Using PBE+D3(BJ) in VASP, I look for the biaxial strain in the (001) plane at which the density of Be4I5Br3 (P1) equals 4.13 g/cm³, within 0.01 g/cm³. Keep in mind that the calculations cover just -1.5, -1, -0.5 and 0 %. Values in between were not computed.

At 0 %, the first result is 4.05 g/cm³. The current result is too low. I use the fact that stretching a crystal usually lowers its density to choose the side, and run -1 %. The result is 4.10 g/cm³. According to a linear estimate from the last two runs, about -1.60 % should hit the target. The nearest available choice is -1.5 %. It yields 4.13 g/cm³. That is within the tolerance, which ends the search.